# Matching a required band gap within crystals that contain bismuth

The question is which of these 14 crystals that contain bismuth has a band gap of 2.859 eV, within 0.100 eV. The band gap is calculated with LDA in Quantum ESPRESSO, one candidate at a time. The crystal structures were relaxed with PBEsol beforehand, and these calculations use those geometries. Every candidate has a known mean atomic mass, shown in the following table.

| candidate | mean atomic mass (u) |
|---|---|
| CaBi2 (Cmcm) | 152.7 |
| Li3BiSe3 (R3c) | 66.7 |
| RuBiO3 (R3c) | 71.6 |
| KBi2 (cubic Laves) | 152.4 |
| CsBi2 (cubic Laves) | 183.6 |
| Li3BiTe3 (R3c) | 87.5 |
| BiTeSe (C2/m) | 138.5 |
| NaBiTeSe (P3m1) | 109.6 |
| AlBiO3 (R3c) | 56.8 |
| TaBiO4 (Cmmm) | 75.7 |
| Li3BiS3 (R3c) | 46.6 |
| BiFeO3 (R3c) | 62.6 |
| Ba3BiN (P6_3/mmc) | 127.0 |
| KSrHfBiO6 (F-43m) | 61.0 |

In earlier results for crystals that contain bismuth, the mean atomic mass and the band gap mostly move in opposite directions. A higher mean atomic mass therefore points to a smaller band gap, and that guides the choice. The search begins with KBi2, which gives 0.000 eV. The result is below the target, so I moved to a crystal with a lower mean atomic mass, namely AlBiO3 at 56.8 u. It gives 2.790 eV. That is within the tolerance, so this crystal is the one being looked for.